The aim was to find the strain along [0001] under uniaxial stress that brings the band gap of ScAl2N3 (P3m1) to 5.14 eV, within a tolerance of 0.01 eV, on the basis of GLLB-SC calculations carried out in GPAW. The crystal structures used in these calculations had previously been relaxed at the PBEsol level. Runs can be carried out only at 0, +1, +2 and +3 %, with no intermediate settings.

The search starts at 0 % with a result of 5.43 eV. With the first run placed at one end of the range of settings and its result too high, all remaining candidates lie on a single side. Among them, +1 % comes next, and it gives 5.35 eV. The linear estimate based on the last two runs is about +3.6 %, and the closest setting that can be used, +3 %, gives 5.14 eV. The result lies close enough to 5.14 eV to fall within the tolerance, and no further runs are needed.